Solution: a crystal among crystals that contain indium with a set band gap

We search 10 crystals that contain indium for a band gap of 4.985 eV, allowing 0.100 eV. The candidates are calculated one after another with PBE0@PBE, using GPAW. Before these calculations, the structures had been relaxed with r2SCAN.

Each candidate's mean atomic mass is already available, as the table shows.

| candidate | mean atomic mass (u) |
|---|---|
| AlInAsP (Pmm2) | 61.9 |
| In2SiGeO7 (Cm) | 40.2 |
| Al2In3Sb4As (Imm2) | 96.0 |
| AlInO3 (Imma) | 38.0 |
| AlGaIn2P4 (Cm) | 56.3 |
| AlGa2InO6 (R3) | 37.7 |
| Cs2InAgCl6 (Fm-3m) | 70.1 |
| In2O3 (Pbcn) | 55.5 |
| GaIn3P4 (Pm) | 67.3 |
| AlIn2P3 (I-4m2) | 58.3 |

Earlier results for crystals that contain indium show that those with a higher mean atomic mass mostly have a smaller band gap. This guides the choice.

Our first choice is AlInAsP, and its band gap is 2.411 eV. To bring the value up, we pick a crystal whose mean atomic mass is lower: AlGa2InO6, at 37.7 u. The result is 5.067 eV. No further crystals need to be checked, since this one is within the tolerance of the target.